## Selecting from crystals that contain platinum a crystal with a required formation energy

Out of 10 crystals that contain platinum, I looked for one with a formation energy of -0.6393 eV/atom, within 0.0400 eV/atom. Each candidate was calculated in turn using SevenNet-0 in SevenNet.

For each of the candidates, the volume per atom is known from previous calculations. These values are given below.

| candidate | structure | volume per atom (Å³) |
|---|---|---|
| Ca2Pt3O8 | R-3m | 13.68 |
| NiPt | WC type | 13.49 |
| Ni2Pt12Ru | I4/m | 14.98 |
| ScPt3 | Cu3Au type | 16.10 |
| Ga2FePt | P4/mmm | 13.79 |
| Co4PdPt2Ir | P2/c | 13.39 |
| Fe2Ni2PdPt3 | Pmm2 | 13.58 |
| Fe2NiPt3 | P2/m | 13.75 |
| NaAlPt3 | P6/mmm | 17.51 |
| Mn2Ni9Pt | Cmmm | 11.50 |

For crystals that contain platinum, earlier results suggest that a larger volume per atom usually goes with a lower formation energy. This trend helped to decide which candidate to try next.

1. I began with Ni2Pt12Ru, which gives -0.0014 eV/atom.
2. Since the result is too high, I moved to NaAlPt3, whose volume per atom is larger at 17.51 Å³, and this gives -0.6249 eV/atom.

Since this is within the tolerance, the search ended here with the crystal that was being looked for, having needed two runs.